Using r2SCAN+rVV10 in the unnamed plane-wave code, we calculate the Fermi velocity of 10 crystals that contain antimony one by one until one reaches 4.24 ×10⁵ m/s, within 0.20 ×10⁵ m/s.

Previous calculations provide the volume per atom of each candidate. They are listed in the table below.

```
candidate     structure  volume per atom (Å³)
SnSbBr             P3m1                32.224
SiPbSb2             R3m                35.308
ThSb          rock salt                32.021
NiCu2Sb         Heusler                13.683
InCu2Sb           P-6m2                18.391
MgNiSb     half-Heusler                18.116
InNiSb     half-Heusler                19.757
ZnSiSb2             R3m                27.335
ZnNiSb     half-Heusler                16.748
NiSnSb     half-Heusler                20.636
```

Earlier data on crystals that contain antimony show a tendency that helps here. Those with a larger volume per atom mostly have a lower Fermi velocity, and the next candidate is chosen accordingly.

The first calculation, for InNiSb, gives a Fermi velocity of 7.60 ×10⁵ m/s. That is too high, so the next candidate has a larger volume per atom: ThSb, with 32.021 Å³. It gives 6.41 ×10⁵ m/s. Since the result lies above the target, we turn to a crystal with a larger volume per atom. This is SiPbSb2, at 35.308 Å³, and it gives 4.28 ×10⁵ m/s. This is close enough to 4.24 ×10⁵ m/s, so this crystal is the answer to the search.